# Choice of pressure for a set volume per atom of Sc2Ge2O7 (C2/m)

Which pressure gives Sc2Ge2O7 (C2/m) a volume per atom of 12.37 Å³? The tolerance is 0.04 Å³. Runs with rigid-ion Morse in LAMMPS settle this. The permitted settings are 0, 3, 6, 9 and 12 GPa. Runs at other settings are not possible.

The search starts at 6 GPa. The value there is 12.15 Å³. It is known that pressure lowers the volume per atom. The value reached so far is too low. The next run therefore uses 0 GPa. Its result is 12.58 Å³. A linear estimate from the last two runs puts the target near 2.9 GPa. The run is made at 3 GPa, the closest setting. The result is 12.36 Å³. This lies within the tolerance, and the search ends.